The question was at which pressure the density of Ba2TiSnO6 (P4/mmm) reaches 6.71 g/cm³, within 0.01 g/cm³. I answered it with r2SCAN calculations in VASP. The setup allows runs at 0, 2, 4 and 6 GPa, but not at any other setting.

The run at 0 GPa came first, with 6.62 g/cm³. With the current value too low, and given that pressure raises the density, the sensible next step was 4 GPa. It produced 6.77 g/cm³. From a linear estimate through the last two runs, the target should be at about 2.4 GPa. At 2 GPa, the nearest available setting, the result was 6.70 g/cm³. Since that falls inside the tolerance, no further runs were needed. In total it took three runs.